Setting the lattice parameter a of ZnHgTeS (Cm) by share of S replaced by Se

At which share of S replaced by Se does the lattice parameter a of ZnHgTeS (Cm) reach 7.40 Å, within 0.01 Å? Calculations with PET-MAD-S 1.6 in UPET 0.3.1 are used to find out. The available settings are limited to 0, 25, 50, 75 and 100 %.

First up is 0 %, giving 7.25 Å.

Run one used an extreme setting, and its value was too low. That leaves settings on one side only, and 50 % comes next, giving 7.36 Å.

A linear estimate from the last two runs points to about 68 %. The closest setting we can use is 75 %, and it gives 7.40 Å.

This is close enough to 7.40 Å, and the search ends.